This search addresses the pressure at which Zn (fcc) attains a density of 8.24 g/cm³ (tolerance 0.05 g/cm³), using the unnamed code at the PBEsol level. The search was confined to the discrete settings -2, -1, 0, 0.3, 0.7, 1.5, 3, 5, 7.5 and 10 GPa.

An initial run at 0 GPa yields 7.68 g/cm³.
The value obtained so far was too low. Since pressure raises the density, the search was moved to 1.5 GPa, where 7.81 g/cm³ was obtained.
The target is estimated at roughly 6.46 GPa by a straight line through the last two points. The calculation is performed at the nearest available setting, 7.5 GPa, giving 8.25 g/cm³.
The tolerance is therefore satisfied, and the search was completed after three runs.

A complete list of the runs, in order of execution, is provided in the following table.

```
pressure (GPa)  density (g/cm³)
0                          7.68
1.5                        7.81
7.5                        8.25
```